For W3MoO12 (Pmm2), runs with r2SCAN in the unnamed code were used to locate the strain along [010] under uniaxial stress that gives a density of 6.262 g/cm³ ± 0.005 g/cm³. Calculations are available only at the following settings: -3, -1.5, 0, +1.5 and +3 %.

Starting at 0 %, the value obtained is 6.229 g/cm³. As stretching a crystal usually lowers its density, and the value obtained so far was too low, the search continued with -1.5 %. The result was 6.253 g/cm³.

Continuing in the same direction, the calculation at -3 % gives 6.277 g/cm³. The search ends without a match. Settings -3 % and -1.5 % are neighbours, and their results bracket 6.262 g/cm³, yet both fall outside the tolerance. Linear interpolation places the target at roughly -2.1 %. The nearest result is that of -1.5 %, namely 6.253 g/cm³.